Identifying a crystal with a given formation energy among crystals of space group P6/mmm that contain copper

Which of the 10 crystals of space group P6/mmm that contain copper has a formation energy of -0.1354 eV/atom, within 0.0100 eV/atom? To answer this, candidates were calculated one after another with PBE in GPAW.

The table below gives the mean nearest-neighbour distance of every candidate as known from previous calculations.

| candidate | mean nearest-neighbour distance (Å) |
|---|---|
| CdCu5 | 2.5369 |
| YCu5 | 2.5832 |
| Zn4CuRu | 2.5181 |
| LaCu2 | 2.7318 |
| CoCu2Ag | 2.5233 |
| CaCu5 | 2.5890 |
| LiCu5 | 2.5240 |
| Zn4FeCu | 2.5046 |
| LaCu3Sn2 | 2.7937 |
| Zn4NiCu | 2.4844 |

For crystals of space group P6/mmm that contain copper, previous calculations indicate that those with a larger mean nearest-neighbour distance mostly have a lower formation energy, and the next candidate was chosen on this basis.

1. The initial candidate was LiCu5, whose formation energy came out at 0.0273 eV/atom.
2. To lower the value, a candidate with a larger mean nearest-neighbour distance was selected. CaCu5, with 2.5890 Å, gave -0.1301 eV/atom.

This crystal thus satisfies the target of -0.1354 eV/atom and concludes the search.